At what strain along [0001] under uniaxial stress does the density of Ta5Nb3C8 (R3m) come to 11.72 g/cm³, within 0.01 g/cm³? This is answered by calculations with PBE, carried out in VASP 6.6.1. The settings covered by the runs are -0.75, 0, +0.75 and +1.5 %. No other settings can be checked with this data.

Starting at 0 %, the calculation gives 11.81 g/cm³.

The value so far is too high. Since stretching a crystal usually lowers its density, the next run uses +1.5 %, which gives 11.73 g/cm³.

Since this falls within the tolerance, the search is complete.